### A target minimum direct gap among crystals that contain osmium

The question here is which of 9 crystals that contain osmium has a minimum direct gap of 1.011 eV, within 0.090 eV. We calculate the minimum direct gap for one candidate at a time, using PBE in FLEUR. Before these calculations, the structures were relaxed with a different method, PBEsol.

For every candidate we already know the mean atomic mass, as listed below.

```json
[
  {"candidate": "Ba2OsH6 (Fm-3m)", "mean atomic mass (u)": 52.3},
  {"candidate": "Sr2OsH6 (Fm-3m)", "mean atomic mass (u)": 41.3},
  {"candidate": "Ru3OsP8 (C2/m)", "mean atomic mass (u)": 61.8},
  {"candidate": "OsSb2 (Pnnm)", "mean atomic mass (u)": 144.6},
  {"candidate": "Ca2OsH6 (Fm-3m)", "mean atomic mass (u)": 30.7},
  {"candidate": "OsGe (P2_13)", "mean atomic mass (u)": 131.4},
  {"candidate": "Mg2OsH6 (Fm-3m)", "mean atomic mass (u)": 27.2},
  {"candidate": "OsAs2 (Pnnm)", "mean atomic mass (u)": 113.4},
  {"candidate": "OsSi (P2_13)", "mean atomic mass (u)": 109.2}
]
```

In crystals that contain osmium, as earlier results show, the minimum direct gap mostly decreases as the mean atomic mass becomes higher. This served as our guide in the search.

First we calculate OsGe and obtain 0.407 eV.

To bring the value up, we take OsSi, which has a lower mean atomic mass (109.2 u). This gives 0.574 eV.

A linear estimate from the last two results gives a mean atomic mass of about 51.1 u. The closest remaining candidate is Ba2OsH6, at 52.3 u. It gives 2.264 eV.

To bring the value down, we take Ru3OsP8, which has a higher mean atomic mass (61.8 u). This gives 1.044 eV.

This crystal is the one the search was after. Finding it took four runs in total.